For Nb (bcc), the thickness of a film with (110) faces is sought at which the mean nearest-neighbour distance equals 2.6977 Å to within 0.0060 Å. The calculations use PBE in GPAW. Runs can be carried out at the following settings only: 4.7, 9.4, 14 and 18.7 Å.

The initial run at 14 Å gives a value of 2.7992 Å. Too high. With one run only, the direction is unclear, and a second run at 9.4 Å is made. It yields 2.7657 Å. Moving in the same direction, the next run is made at 4.7 Å, since the last step fell short. The result is 2.6994 Å. The target is 2.6977 Å, and this result falls within the tolerance. The search ends after three runs.